Looking through crystals of three elements for the effective hole mass we are after

The goal is an effective hole mass of 0.687 mₑ, within 0.050 mₑ. The candidates are 10 crystals of three elements. We compute them one by one using r2SCAN+rVV10 in the unnamed plane-wave code.

We start from what earlier calculations give us. That is the band gap of every candidate, listed below.

```
candidate  structure  band gap (eV)
InPO4       I4_1/amd          4.042
Mg3Sn5O8        P4mm          1.252
ZnCd2O3       Cmc2_1          0.299
Zn3Sn5O8        P4mm          1.287
MgSn3O4         Amm2          1.095
GeSnS3        P2_1/c          1.626
ScIn3C3     P6_3/mmc          0.627
ScGa3C3     P6_3/mmc          0.603
ThPbBr6        P-31c          3.524
ZnSn3O4         Amm2          0.907
```

Earlier results for crystals of three elements show a trend. Those with a larger band gap mostly have a larger effective hole mass. We use this to guide the choice.

The search begins with ScIn3C3. Its effective hole mass is 0.204 mₑ.

That is too low. So we want a crystal whose band gap is larger. We take MgSn3O4, with a band gap of 1.095 eV. It gives 0.769 mₑ.

Use the last two results for a linear estimate. It gives a band gap near 1.027 eV. The best match left is ZnSn3O4, at 0.907 eV, which gives 0.689 mₑ.

That result falls inside the tolerance. The search ends here with this crystal, after three runs.